The question here is which of the 14 crystals that contain aluminium comes to a band gap of 4.2 eV, to within 0.2 eV. Calculations are done one candidate at a time, with LDA in Quantum ESPRESSO. The calculations use structures previously relaxed with a different method, PBEsol. Each candidate's mean atomic mass, known in advance, is as follows.

```
candidate            mean atomic mass (u)
LaScAl2O6 (P-3m1)                      33
AlGaIn2N4 (P3m1)                       48
La3Al2FeO9 (Cmmm)                      45
AlAsO4 (I-4)                           28
AlGa3Sb2As2 (P-4m2)                    79
Zn2Al3GaO8 (R-3m)                      29
Al8As5P3 (R3m)                         43
Al5As3P2 (I-4m2)                       42
Al2O3 (R3m)                            20
Al2O3 (C2/m)                           20
Ga3AlN4 (Pm)                           37
ScAl4Ga2InO12 (P1)                     30
Al2Ga3InN6 (P3m1)                      38
AlIn4N5 (I4/mmm)                       56
```

The choice was guided by earlier results for crystals that contain aluminium: where the mean atomic mass is higher, the band gap is mostly smaller.

Al8As5P3 is calculated first and gives 1.2 eV.

With the result too low, the next choice is Al2O3 (R3m), which has a lower mean atomic mass (20 u). The calculation gives 4.1 eV.

That matches 4.2 eV closely enough, so the search stops after two runs.